## Finding a crystal with a given transverse speed of sound among crystals that contain silicon

Here the question is which of 10 crystals that contain silicon reaches a transverse speed of sound of 3.658 km/s within 0.100 km/s, answered by calculating one candidate at a time with r2SCAN in VASP. The volume per atom of each candidate, known from earlier calculations, is listed in the following table.

```
candidate	volume per atom (Å³)
Si2SnPbO8 (Cmmm)	10.3
Si4Ge3Sn (P-43m)	22.7
SiSn (P-6m2)	27.1
CdSiSbAs (I2_12_12_1)	27.1
BaAlSi (P-6m2)	27.8
TiSi (Cmcm)	14.8
Si3C (Cmcm)	14.9
Mg4SiGe (P4/mmm)	21.2
SiGe (R-3m)	21.4
Si3GeC4 (P-43m)	10.7
```

Since, for crystals that contain silicon, a larger volume per atom has mostly been found together with a lower transverse speed of sound, this trend served as a guide for the choice.

The first candidate is TiSi, with a calculated transverse speed of sound of 4.769 km/s.

As the value is above the target, Mg4SiGe is chosen next for its larger volume per atom of 21.2 Å³, and it gives 4.431 km/s.

Too high. A crystal with a larger volume per atom is chosen, SiSn (27.1 Å³), and gives 3.047 km/s.

From a straight line through the two most recent results, the target corresponds to a volume per atom of roughly 24.5 Å³. The nearest remaining candidate, Si4Ge3Sn (22.7 Å³), gives 3.704 km/s.

Thus Si4Ge3Sn is the crystal sought, with 3.704 km/s, found in four runs.